Tuning the density of Mo (bcc) by strain along [111] under uniaxial stress

At what strain along [111] under uniaxial stress does Mo (bcc) have a density of 9.989 g/cm³, within 0.006 g/cm³? Calculations with PET-MAD-S 1.6 in UPET 0.3.1 answer this. Runs exist for 0, +1, +2 and +3 % only.

At 0 %, the starting point, the result is 10.076 g/cm³.

It is known that stretching a crystal usually lowers its density. With the current value too high, the next run uses +2 % and yields 9.985 g/cm³.

At +2 %, with 9.985 g/cm³, the target of 9.989 g/cm³ is met. The search took two runs.

An exact value of 9.989 g/cm³ corresponds, by interpolation, to about +1.91 %.